**Finding a crystal with a required transverse speed of sound among crystals that contain hafnium**

We wish to identify which of 10 crystals that contain hafnium comes within 0.05 km/s of a transverse speed of sound of 2.96 km/s. Each candidate is calculated separately in SevenNet 0.13.0 with SevenNet-l3i5.

For each candidate, the volume per atom is known from earlier calculations and is shown below.

<table>
<tr><th>candidate</th><th>volume per atom (Å³)</th></tr>
<tr><td>Hf3WO8 (Immm)</td><td>12.70</td></tr>
<tr><td>Hf2TaWO8 (Cmm2)</td><td>12.65</td></tr>
<tr><td>ZrHf2TiN4 (P4mm)</td><td>11.42</td></tr>
<tr><td>Hf4ZnPt (C2/m)</td><td>19.84</td></tr>
<tr><td>Hf2TaNb2C5 (R3m)</td><td>11.81</td></tr>
<tr><td>ZrHf3Si2Ge2 (Pm)</td><td>18.01</td></tr>
<tr><td>Zr3HfN4 (P4/mmm)</td><td>12.12</td></tr>
<tr><td>Hf6CoNi3Si6 (Cm)</td><td>15.28</td></tr>
<tr><td>ZrHfGe2O8 (I-4m2)</td><td>12.00</td></tr>
<tr><td>Zr4HfO10 (R-3m)</td><td>11.28</td></tr>
</table>

For crystals that contain hafnium, earlier results suggest a simple rule: where the volume per atom is larger, the transverse speed of sound is mostly lower. We let this rule guide the search.

For the first run we choose Hf6CoNi3Si6, and obtain 2.55 km/s. The result falls short of the target. Following the rule of thumb, we move to a smaller volume per atom and calculate Hf3WO8, whose volume per atom is 12.70 Å³. The result is 2.70 km/s. Since the value is too low, the next candidate should have a smaller volume per atom. We take Hf2TaNb2C5 (11.81 Å³) and find 3.87 km/s. A straight line through the last two results places the target at a volume per atom of about 12.50 Å³. Of the remaining candidates, Hf2TaWO8 comes nearest, with 12.65 Å³, and it gives 2.87 km/s. Assuming a straight line through the two most recent points, the target should correspond to a volume per atom of about 12.57 Å³. We therefore calculate Zr3HfN4, whose volume per atom of 12.12 Å³ is closest, and obtain 3.73 km/s. In summary, the search closes without a result. The results so far and the guiding rule point to a volume per atom between 12.12 Å³ and 12.65 Å³, but no untried candidate lies in that range. Across five runs, the closest value was 2.87 km/s, obtained for Hf2TaWO8.